Finding the pressure that gives InNi2Sb (P2_1) a chosen change in volume per atom

Problem: find the pressure for which the calculated change in volume per atom of InNi2Sb (P2_1) lies within 0.300 % of −8.832 %. Method: PBEsol, in VASP 6.6.1. Only the following settings are available for runs: 3, 6, 9 and 12 GPa.

At 6 GPa, the starting point, the result is −5.553 %. Too high, but a single point says nothing about the slope. We therefore run at 9 GPa, which gives −7.358 %.

If the value changes linearly, the target lies at about 11.4 GPa. So we take 12 GPa, the nearest setting, and find −8.988 %. The result at 12 GPa, −8.988 %, is close enough to −8.832 %, and we stop after three runs.